For In (diamond), the aim is a pressure of 2.9 GPa, within 0.2 GPa, by adjusting the volume per atom. Each run is calculated with PBE in VASP 6.6.1. No settings other than 30.152, 33.496, 34.394, 35.019, 36.541, 38.155, 39.015, 39.587, 41.109 and 42.632 Å³ were accessible to the calculations.

The search starts at 39.015 Å³, which gives -0.4 GPa. Since a smaller volume means a higher pressure and the present value is too low, 38.155 Å³ is the natural next setting. It yields 0.0 GPa. By a linear estimate from the last two runs, the target lies at about 31.92 Å³. The nearest setting, 33.496 Å³, yields 4.0 GPa. A straight line through the last two runs reaches the target at about 34.78 Å³. The nearest available setting, 35.019 Å³, gives 2.4 GPa. Drawn through the last two runs, a straight line meets the target at about 34.54 Å³. The next run is at 34.394 Å³, the nearest setting, and gives 2.9 GPa. This lies within the tolerance, and the search ends after five runs.